Finding the share of Y replaced by Mg that gives YB2 (P6/mmm) its target lattice parameter a

This memo tracks a search: for YB2 (P6/mmm), what share of Y replaced by Mg brings the lattice parameter a to 3.1443 Å within 0.0100 Å? Each run uses PET-OMAD-S in UPET 0.3.1. For this study, runs are limited to 0, 33.3, 66.7 and 100 %, with nothing in between.

We start at 100 % and get 3.0653 Å. The starting run used an end-of-range setting, and the result undershot. Only one side is left to try, so 66.7 % comes next, with a result of 3.1407 Å. That result is within the tolerance, which wraps up the search after two runs.